The task is to find one of 13 crystals that contain titanium whose density is 6.87 g/cm³, within 0.10 g/cm³. The density is obtained from calculations with PET-OMat-S in UPET 0.3.1, made for a single candidate at a time.

The table below lists the mean atomic mass, already known, for each of the candidates.

| candidate | mean atomic mass (u) |
|---|---|
| TiCu (CsCl type) | 56 |
| TiSiC2 (Cm) | 25 |
| TiAl3 (C2/m) | 32 |
| TiVSnC (P3m1) | 57 |
| Ti2CuMo (P4/mmm) | 64 |
| ZrTi7N8 (C2/m) | 34 |
| Ti4CN3 (Cmmm) | 31 |
| Ti2PtMo (Heusler) | 97 |
| TiCrSb2 (P-3m1) | 86 |
| ZrTi3CrN5 (I4mm) | 36 |
| TiSn3O8 (P2) | 44 |
| Zr2Ti2VN5 (Imm2) | 40 |
| LiTiSnBiO6 (R3) | 48 |

Previous calculations on crystals that contain titanium indicate that the density is mostly higher where the mean atomic mass is higher. This relation, limited to crystals that contain titanium, is used to choose the next candidate.

A first calculation, for Ti4CN3, gives 5.22 g/cm³. This is too low, so a crystal with a higher mean atomic mass comes next: LiTiSnBiO6, whose mean atomic mass is 48 u. It gives 6.43 g/cm³. The last two results, read as a straight line, place the target at a mean atomic mass of about 54 u. This points to TiCu, the nearest of the remaining candidates at 56 u, which gives 6.36 g/cm³. That TiCu moves the result away from the target runs against the rule of thumb and indicates that more than the mean atomic mass is involved. The search continues from here. As the last result is too low, we move to Ti2CuMo, whose mean atomic mass is higher at 64 u, and obtain 6.94 g/cm³. The calculation for Ti2CuMo gives 6.94 g/cm³, which meets the target, so Ti2CuMo is the crystal sought.